# Finding a wanted mean nearest-neighbour distance within crystals of space group Cm that contain germanium

The aim was to find which of 10 crystals of space group Cm that contain germanium had a mean nearest-neighbour distance of 2.3865 Å, within 0.0300 Å. The mean nearest-neighbour distance was calculated for one candidate at a time with PET-OMAD-S in UPET 0.3.1.

The table below gives the known mean atomic mass of every candidate.

| candidate | mean atomic mass (u) |
|---|---|
| Ge3SnSe4 | 81.56 |
| Si2GeSn3N8 | 42.64 |
| Nb2MoSi4Ge2 | 59.93 |
| Ge3SnS4 | 58.10 |
| Si7Ge | 33.65 |
| TiTaSiGe | 82.38 |
| Si5Ge | 35.51 |
| Ge3SnTe4 | 105.88 |
| Si3GeSnC3 | 38.95 |
| CuAgGeS3 | 56.70 |

The choice of candidates followed a trend seen in earlier results for crystals of space group Cm that contain germanium: where the mean atomic mass was higher, the mean nearest-neighbour distance was mostly larger as well.

For Nb2MoSi4Ge2, the first candidate, the result was 2.6492 Å. Since the value exceeded the target, Si3GeSnC3 was chosen for its lower mean atomic mass of 38.95 u. Its result was 1.9956 Å. A linear estimate from the last two results placed the target near a mean atomic mass of 51.50 u. The closest candidate left was CuAgGeS3, at 56.70 u, which gave 2.2697 Å. A straight line through the two latest results set the target near a mean atomic mass of 64.26 u, so Ge3SnS4, at 58.10 u, was calculated next. It gave 2.4303 Å. Search outcome: no match after four runs. Expected mean atomic mass of the wanted crystal, from the data and the search rule: 56.70 u to 58.10 u. Untried candidates in that range: none. Closest result: Ge3SnS4, 2.4303 Å.